### Setting the strain normal to the plane of ScZnInO4 (R3m) by variation of biaxial strain in the (0001) plane

Task: find the biaxial strain in the (0001) plane at which ScZnInO4 (R3m) has a strain normal to the plane of −1.0 % (tolerance 0.2 %). Calculations are run with PBEsol in Quantum ESPRESSO. The available settings are limited to -2, -1, +1 and +2 %.

Starting at −1 %, a value of 0.8 % is found.

The value so far is too high. Since a crystal that is stretched in a plane usually gets thinner across it, the next setting was taken on the side this indicates: +2 %, which gave −1.8 %.

The linear estimate is about +1.1 %. Nearest setting: +1 %. Result: −0.9 %.

This is within the tolerance, and the search ends.